Among 13 crystals that contain germanium, we seek one with a band gap of 1.1 eV, allowing a deviation of 0.1 eV. Each candidate is calculated separately with WC, using Quantum ESPRESSO 7.5. Structural relaxation was done in a separate, earlier step with r2SCAN, and the values here were computed on the resulting structures.

Before any calculation of the target property, the mean atomic mass of every candidate was already available, as listed below.

```
candidate,mean atomic mass (u)
GeSnO4 (P2_1/c),42.56
CdGeN2 (R-3m),53.26
Ge5SnC6 (Cm),46.16
SiGe3 (P-4m2),61.49
GePbP2 (I-42d),85.44
Si2Ge3SnC6 (Cm),38.74
Ge2SiN4 (P2_1/m),32.77
In2CdGeBi4 (I-42m),156.32
Pd8SiGe3 (Pmm2),91.44
BeCdGe2As4 (I-4),70.80
Si3Ge2SnN8 (Pm),32.88
ScRuGe (P-62m),72.89
Si3GeO8 (Pmmm),23.74
```

The choice of candidates followed a trend seen in earlier results for crystals that contain germanium, where a higher mean atomic mass mostly comes with a smaller band gap.

1. Calculating Pd8SiGe3 first yields a band gap of 0.0 eV.
2. The result is too low. A crystal with a lower mean atomic mass is chosen next, namely SiGe3, with 61.49 u, and the calculation gives 0.2 eV.
3. Being below the target, this calls for a lower mean atomic mass. The next candidate is therefore Si2Ge3SnC6, whose mean atomic mass of 38.74 u leads to 1.1 eV.

With this the search ended, since this crystal meets the target of 1.1 eV, after three runs in total.